Using GPAW with r2SCAN, we calculate the maximum zone-centre phonon frequency without LO shift of 16 crystals of space group R-3m one at a time, until one reaches 348 cm⁻¹ within 10 cm⁻¹.

From earlier calculations, the mean nearest-neighbour distance of each candidate is already known. The values are listed below.

| candidate | mean nearest-neighbour distance (Å) |
|---|---|
| NaCrSe2 | 2.67 |
| PtIr | 2.74 |
| TlBiS2 | 2.94 |
| NaCrS2 | 2.54 |
| Bi | 3.07 |
| Sb | 2.92 |
| TlAsS2 | 2.74 |
| MgZnSe2 | 2.68 |
| Rh3Pb2Te2 | 2.70 |
| SrP2C | 2.01 |
| SrSi2 | 2.72 |
| NaBiS2 | 2.86 |
| YTlS2 | 2.87 |
| TlSbS2 | 2.88 |
| Si3Sn | 2.54 |
| PtRu | 2.73 |

The choice is guided by what earlier results show for crystals of space group R-3m. Within this group, a larger mean nearest-neighbour distance mostly comes with a lower maximum zone-centre phonon frequency without LO shift. We start the search with TlAsS2 and obtain 264 cm⁻¹. We are below the target, and a crystal with a smaller mean nearest-neighbour distance comes next: NaCrSe2, at 2.67 Å. Its result is 278 cm⁻¹. Since the value is too low, the next candidate should have a smaller mean nearest-neighbour distance. We take NaCrS2, with 2.54 Å, which gives 343 cm⁻¹. At 343 cm⁻¹, NaCrS2 is close enough to 348 cm⁻¹, and the search is complete after three runs.